## Finding the pressure for a target lattice parameter a in Na4SrTe2F2 (P4/mmm)

The task is to find the pressure that gives Na4SrTe2F2 (P4/mmm) a lattice parameter a of 4.5793 Å. The result may differ from the target by 0.0060 Å. Each run uses rev-vdW-DF2 in Quantum ESPRESSO 7.5. The only settings that can be computed are 0, 1, 2 and 4 GPa.

At 1 GPa, the first run gives 4.5350 Å.

The current value is too low. From physics, pressure usually shortens the lattice parameters. The search therefore moves to 0 GPa. This run gives 4.5782 Å. That meets the target of 4.5793 Å. No further runs are needed.